Which pressure gives Ba2CaOsO6 (Fm-3m) a mean nearest-neighbour distance of 2.186 Å, to within 0.002 Å? Calculations with PBE in VASP 6.6.1 are used to find out. Consider only 0, 3, 6 and 12 GPa, since runs at any other setting are not possible here.

Start with 3 GPa. The result is 2.172 Å.

The current result is too low. It is known that pressure usually brings the atoms closer together. The search therefore moves to 0 GPa, which gives 2.185 Å. This meets the target of 2.186 Å within the tolerance. The search ends after two runs.